# Picking out a crystal with the right effective electron mass from crystals of space group Amm2

Our goal is a crystal with an effective electron mass of 0.72 mₑ, within 0.02 mₑ, chosen from 14 crystals of space group Amm2. The calculations use r2SCAN in VASP, and we run them for one candidate at a time. Here are the candidates together with their minimum direct gaps, taken from earlier calculations.

| candidate | minimum direct gap (eV) |
|---|---|
| SrTi2SnO6 | 2.167 |
| YSc3In2N6 | 1.303 |
| CrMoO6 | 2.152 |
| SrTi3Pb2O9 | 2.699 |
| HfSi3C4 | 1.951 |
| Zr3GeO8 | 3.355 |
| TlSbF8 | 2.182 |
| Ba2SrTi3O9 | 2.780 |
| Sc2Al3InN6 | 2.194 |
| Al4SbP3 | 0.815 |
| WMoO6 | 1.858 |
| GaIn3P4 | 0.970 |
| Ca8Bi3PO2 | 1.601 |
| Sc5GaN6 | 1.906 |

Earlier results for crystals of space group Amm2 show that those with a larger minimum direct gap mostly have a larger effective electron mass as well. We can use this to guide our choice among the candidates.

First we take HfSi3C4, for which the effective electron mass is 0.41 mₑ. Too low, so next comes Ba2SrTi3O9 with a larger minimum direct gap of 2.780 eV, giving 0.73 mₑ. That is within the tolerance, which means we have found the crystal we wanted.